### Which of the films with (11-20) faces meets a target ionisation energy

Which of 13 films with (11-20) faces has an ionisation energy of 5.902 eV, within 0.040 eV? The ionisation energy is calculated with LDA in GPAW, one candidate at a time. Before these calculations, the crystal structures were relaxed with PBE.

Here is the band gap for each candidate, taken from earlier calculations.

| candidate | crystal structure | film | band gap (eV) |
|---|---|---|---|
| In2B2P3N(11-20) | – | 7 Å, N at the surface | 0.75 |
| GaInSbP(11-20) | R3m | 4.3 Å | 1.52 |
| ZnTe(11-20) | wurtzite | 4.4 Å | 2.82 |
| MgZnO2(11-20) | R3m | 4.9 Å | 1.94 |
| AlGaPN(11-20) | P3m1 | 10.6 Å | 0.33 |
| In2SbAs(11-20) | P3m1 | 9.1 Å | 0.79 |
| Cd2SeS(11-20) | R-3m | 4.0 Å | 0.97 |
| InSb(11-20) | wurtzite | 9.4 Å | 0.91 |
| MgTe(11-20) | wurtzite | 11.5 Å | 2.44 |
| SnPb2SeS2(11-20) | P3m1 | 8.5 Å | 0.96 |
| MgCdTe2(11-20) | R3m | 7.0 Å | 1.75 |
| CdHgAsI(11-20) | R3m | 9.2 Å | 1.07 |
| In2B2AsP3(11-20) | – | 7 Å, As at the surface | 0.44 |

Among films with (11-20) faces, a larger band gap has mostly gone with a higher ionisation energy in earlier results. That is used here to pick candidates.

1. The first candidate is GaInSbP(11-20), with an ionisation energy of 5.300 eV.
2. The result is below the target. Moving to a larger band gap, we try MgTe(11-20) (2.44 eV), which gives 6.045 eV.
3. Above target. Next is MgZnO2(11-20), chosen for its smaller band gap (1.94 eV), and it gives 5.877 eV.

That is a match, which ends the search after three runs.